At which strain along [010] under uniaxial stress does the volume per atom of Zr3Hf2VN6 (C2) reach 11.31 Å³, within 0.02 Å³? Calculations with PBEsol in the unnamed plane-wave code answer this question. For this search, the permitted settings are -3, -1.5, 0, +1.5 and +3 % and no others.

At 0 %, the first run gives 11.19 Å³. Because stretching a crystal usually gives it more volume, a value that is too low calls for a move toward +1.5 %. The run there gives 11.26 Å³.

Drawing a straight line through the last two results puts the target near +2.6 %, so the next run is at +3 %. It gives 11.34 Å³. Although 11.31 Å³ lies between the results for +1.5 % and +3 %, two neighbouring settings, neither is within the tolerance, and the search stops without a match. The nearer is +3 %, giving 11.34 Å³. Linear interpolation between them reaches the target at about +2.4 %.